At which share of In replaced by Al does the density of In4As3P (Amm2) reach 3.39 g/cm³, within 0.10 g/cm³? I answer this question with calculations using PBEsol in VASP. Calculations are available only at the following settings: 0, 25, 50, 75 and 100 %.

The run at 75 %, with which I began, gives 3.99 g/cm³. That is too high, but from one point alone I cannot tell which direction lowers it. I therefore tried 25 % and obtained 4.99 g/cm³. That step moved the value away from the target. The next run was therefore on the other side, at 100 %, and gives 3.39 g/cm³. The result falls within the tolerance, and three runs were enough to reach it.